Screening crystals that contain gallium for a specified band gap

Among 11 crystals that contain gallium, a band gap of 0.95 eV, within 0.10 eV, is sought. Each candidate is calculated in turn with r2SCAN in GPAW. The crystal structures had been relaxed with PBEsol before these calculations. Known mean atomic mass of the candidates:

```json
[
  {"candidate": "LiGa2Pt (Heusler)", "mean atomic mass (u)": 85},
  {"candidate": "Sc2GaInO6 (Cm)", "mean atomic mass (u)": 37},
  {"candidate": "AlGa5N6 (P3m1)", "mean atomic mass (u)": 38},
  {"candidate": "GaAgSeS (Pm)", "mean atomic mass (u)": 72},
  {"candidate": "LiGa (Fd-3m)", "mean atomic mass (u)": 38},
  {"candidate": "AlGa2N3 (Imm2)", "mean atomic mass (u)": 35},
  {"candidate": "AlGa2As2P (Pm)", "mean atomic mass (u)": 58},
  {"candidate": "Al3Ga (Cmmm)", "mean atomic mass (u)": 38},
  {"candidate": "Ga3AsP2 (P3m1)", "mean atomic mass (u)": 58},
  {"candidate": "Ga3In2P5 (C2)", "mean atomic mass (u)": 59},
  {"candidate": "AlGa5Sb3P3 (R3)", "mean atomic mass (u)": 69}
]
```

Within crystals that contain gallium, earlier results show mean atomic mass and band gap mostly moving in opposite directions, a higher mean atomic mass with a smaller band gap. This guides the search.

First candidate: AlGa5N6. Its band gap comes out as 2.78 eV. This is too high, so the next candidate has a higher mean atomic mass: Ga3In2P5, with 59 u. It gives 1.82 eV. The last two results, joined by a straight line, suggest a mean atomic mass of about 78 u. The nearest candidate still available is GaAgSeS at 72 u. It gives 0.00 eV. Drawing a straight line through the two most recent results points to a mean atomic mass of roughly 65 u. Among the candidates left, AlGa5Sb3P3 lies closest, at 69 u, and its calculation returned 0.00 eV. The four runs ended without a result for 0.95 eV. No untried candidate has a mean atomic mass between 59 u and 69 u, the range in which the results and the search rule place the wanted crystal. The closest was Ga3In2P5, with 1.82 eV.